Among crystals that contain silicon, a crystal with the wanted minimum direct gap

This section searches 15 crystals that contain silicon for one whose minimum direct gap is 2.258 eV, within 0.100 eV. Each candidate is calculated in turn with PBEsol in the unnamed code.

Earlier calculations give the following formation energy for each of the candidates.

| candidate | formation energy (eV/atom) |
|---|---|
| Cd2Si2AsP3 (C2) | -0.1813 |
| SiGeSn2O8 (Cmm2) | -1.9292 |
| SiO2 (P3_121) | -2.8521 |
| SnSiO4 (I4_1md) | -2.1336 |
| OsSi (P2_13) | -0.4082 |
| Si2Ge3SnN8 (Pm) | -0.3915 |
| TiSi4GeN8 (Pm) | -1.0324 |
| Ca2SiGeN4 (I-4) | -1.0534 |
| MoSiSn (P3_212) | -0.0795 |
| SiGe2SnO8 (Immm) | -1.9336 |
| Ba2SiO4 (I4/mmm) | -2.8014 |
| HfSi4C5 (I-4) | -0.1347 |
| SiSn2PbO8 (Cmmm) | -1.7026 |
| SiGe (zinc blende) | 0.0160 |
| Si2SnCO8 (P3m1) | -1.8813 |

Since earlier results for crystals that contain silicon show that those with a higher formation energy mostly have a smaller minimum direct gap, the formation energy of each candidate offered a guide to where its minimum direct gap would lie.

1. HfSi4C5 is calculated first. Its minimum direct gap is 1.908 eV.
2. This is below the target, and Si2Ge3SnN8 is chosen next for its lower formation energy of -0.3915 eV/atom. It yields 2.233 eV.

The search ends here, as this crystal is the one that was looked for.